**Which of the crystals with the half-Heusler structure has the wanted minimum optical phonon frequency**

A minimum optical phonon frequency of 133 cm⁻¹, to within 3 cm⁻¹, is wanted from among 9 crystals with the half-Heusler structure. The minimum optical phonon frequency is worked out in VASP with AM05, one crystal at a time.

The mean atomic mass of each candidate is already known and is listed below.

| candidate | mean atomic mass (u) |
|---|---|
| TiPdGe | 75.64 |
| PtReSb | 167.68 |
| MgAuSb | 114.35 |
| YPtSb | 135.25 |
| MnPtSb | 123.93 |
| TiNiSb | 76.11 |
| HfPdGe | 119.18 |
| MnNiSb | 78.46 |
| ZrPdGe | 90.09 |

Earlier results suggest a rule for crystals with the half-Heusler structure. Those with a higher mean atomic mass mostly show a lower minimum optical phonon frequency, and the next candidate is picked accordingly.

First candidate: MnPtSb. It gives 169 cm⁻¹. Above the target, so the search moves to a higher mean atomic mass. PtReSb, with 167.68 u, gives 107 cm⁻¹. Too low. The next candidate should have a lower mean atomic mass, so YPtSb (135.25 u) is tried. It gives 132 cm⁻¹. The crystal matches the target of 133 cm⁻¹, so no further crystals need checking.